Finding the pressure that gives CrW3O12 (Cm) a wanted lattice parameter b

We want the lattice parameter b of CrW3O12 (Cm) to come to 10.4631 Å, within 0.0100 Å, by changing the pressure. Calculations with r2SCAN in VASP show when it does. Keep in mind that runs can be done at 5, 10, 15 and 20 GPa and nowhere in between.

The search begins at 20 GPa, which gives 10.3027 Å. Because pressure usually shortens the lattice parameters, a value that is too low points to 10 GPa. That run gives 10.4566 Å. This is within the tolerance, so the search stops here.